## Finding the share of In replaced by V that gives In2O3 (R-3c) the wanted density

The goal is a density of 5.77 g/cm³ for In2O3 (R-3c), with a tolerance of 0.07 g/cm³, and the setting we vary is the share of In replaced by V. Each run is a PBEsol calculation in VASP. The set of possible runs is limited to 0, 25, 50 and 75 %.

The first run, at 50 %, gives 6.41 g/cm³. That's too high, but one run doesn't tell us which way to go, so we try 25 % next. It gives 6.78 g/cm³. A linear estimate from the last two points puts the target near 93 %. So we go to 75 %, the closest available setting, and get 5.75 g/cm³. So the result falls within the tolerance, and the search is finished after three runs.